Screening of crystals of three elements for a target maximum atomic spin moment

It is to be found which of 11 crystals of three elements reaches a maximum atomic spin moment of 3.0 μB to within 0.1 μB. For this, BEEF-vdW calculations in VASP 6.6.1 are run on one candidate at a time.

For each candidate, the mean nearest-neighbour distance has been determined in earlier calculations. These values are collected in the table below.

| candidate | structure | mean nearest-neighbour distance (Å) |
|---|---|---|
| SrRuO3 | I4/mcm | 2.1281 |
| MnGa4Ir3 | Im-3m | 2.6335 |
| CoSnO3 | R-3 | 2.0685 |
| TiAlCu | Imma | 2.6286 |
| Fe2CoPb | F-43m | 2.6619 |
| Fe2NiPt5 | I4/mmm | 2.7369 |
| Fe2CoSn | F-43m | 2.6011 |
| SrNi2O3 | Cmmm | 2.0190 |
| MnFe2Pt5 | I4/mmm | 2.7589 |
| InFeCo2 | Heusler | 2.5990 |
| FeCo2Pb | Heusler | 2.6634 |

Among crystals of three elements, a larger mean nearest-neighbour distance has mostly been found together with a larger maximum atomic spin moment in earlier results. The choice of the next candidate is guided by this.

1. A first calculation was made for Fe2CoPb, giving 2.8 μB.
2. Since the result was too low, Fe2NiPt5 was chosen next for its larger mean nearest-neighbour distance of 2.7369 Å. A value of 3.2 μB was obtained.
3. A linear estimate from the last two results places the target near a mean nearest-neighbour distance of 2.6994 Å. The closest remaining candidate is FeCo2Pb, at 2.6634 Å, for which 3.0 μB was obtained.

With this result, the crystal sought is identified, and the search is stopped.